### Determination of the strain along [0001] under uniaxial stress at which Mn3GaFe3Bi (P-6m2) attains a specified mean nearest-neighbour distance

The aim is a mean nearest-neighbour distance of 2.523 Å (tolerance 0.001 Å) for Mn3GaFe3Bi (P-6m2), to be reached by adjusting the strain along [0001] under uniaxial stress. All runs are carried out with VASP at the PBE level. The available settings are restricted to -3, -2, -1 and 0 %.

A first calculation is made at 0 %, with the result 2.532 Å. Because stretching a crystal usually moves its atoms apart, a value that is too high indicates on which side the search should continue. Accordingly, -1 % is tried next, and 2.531 Å is obtained. Since the target was approached but not reached, the search is continued to -2 %, where 2.523 Å is obtained. With this result inside the tolerance, the search is complete after three runs.